**Which of the crystals that contain fluorine has the wanted band gap**

Among 13 crystals that contain fluorine, I searched for one with a band gap of 7.4 eV, to within 0.3 eV, calculating candidates one by one with PBE+D3(BJ) in VASP 6.6.1. I used structures relaxed with PBEsol as input for these calculations.

I already have the mean atomic mass for all candidates, as follows.

| candidate | mean atomic mass (u) |
|---|---|
| LiAgF4 (P2_1/c) | 31.80 |
| LiCd5O3F5 (R3m) | 50.86 |
| KMgF3 (cubic perovskite) | 24.08 |
| Rb2KF3 (C2/c) | 44.50 |
| K2NaAlF6 (Fm-3m) | 24.22 |
| CaF2 (Pmc2_1) | 26.02 |
| BaZnAsF (P4/nmm) | 74.16 |
| Ag2F (CdI2 type) | 78.25 |
| SrCdSbF (P4/nmm) | 85.20 |
| RbCOF3 (P2_1/c) | 28.41 |
| KF (rock salt) | 29.05 |
| AlF3 (R-3c) | 20.99 |
| RbLiF2 (C2/c) | 32.60 |

Among crystals that contain fluorine, a higher mean atomic mass has mostly gone with a smaller band gap in earlier results, so I let that guide which candidate to try. My first calculation is for Ag2F. The result is 0.0 eV. The result is too low. Next is KMgF3, whose mean atomic mass is lower at 24.08 u, and it gives 7.3 eV. This crystal meets the target within the tolerance, and I stopped after two runs.